We wish to determine the strain along [100] under uniaxial stress that brings the volume per atom of NbAl2Ni9 (P4/mmm) to 11.166 Å³, to within 0.005 Å³. The calculations are made in Quantum ESPRESSO with PBEsol. In the present case, a calculation can be run at -1.5, -0.75, 0, +0.75 and +1.5 % only.

We begin at 0 % and obtain 11.206 Å³.

The value so far is too high. We know that stretching a crystal usually gives it more volume, so the next setting to try is -1.5 %. It gives 11.165 Å³. The value agrees with the target of 11.166 Å³ within the tolerance, which concludes the search after two runs.